A crystal with a chosen Debye temperature among crystals of space group Pmm2 that contain nickel

For 13 crystals of space group Pmm2 that contain nickel I look for a Debye temperature of 481.98 K, allowing 6.00 K. The Debye temperature is calculated in UPET with PET-OMat-S, one candidate after another. I list the candidates with their mean atomic mass, which is known in advance.

```json
[
  {"candidate": "Mn2Ni3Pd2Pt", "mean atomic mass (u)": 86.73},
  {"candidate": "AlCoNiPt", "mean atomic mass (u)": 84.92},
  {"candidate": "FeCo2Ni", "mean atomic mass (u)": 58.10},
  {"candidate": "MnCo2Ni4Ru", "mean atomic mass (u)": 63.58},
  {"candidate": "Mn2Ni4PdPt", "mean atomic mass (u)": 80.77},
  {"candidate": "FeCoNiCu", "mean atomic mass (u)": 59.25},
  {"candidate": "In2Ni6BiSb", "mean atomic mass (u)": 91.25},
  {"candidate": "Fe2Ni2PdIr3", "mean atomic mass (u)": 114.02},
  {"candidate": "Fe2Ni2PdPt3", "mean atomic mass (u)": 115.09},
  {"candidate": "MnFeCoNi5", "mean atomic mass (u)": 57.90},
  {"candidate": "NiW", "mean atomic mass (u)": 121.27},
  {"candidate": "Co4Ni2Cu5Pt", "mean atomic mass (u)": 72.16},
  {"candidate": "Fe2Ni3Pd2Pt", "mean atomic mass (u)": 86.96}
]
```

Among crystals of space group Pmm2 that contain nickel, a higher mean atomic mass has mostly gone with a lower Debye temperature in earlier results. I let this guide which candidate to try.

1. A first calculation, for FeCo2Ni, gives a Debye temperature of 454.81 K.
2. To bring the value up I take MnFeCoNi5, whose mean atomic mass of 57.90 u is lower. It yields 478.87 K.

The search is complete after two runs, since this is the crystal sought.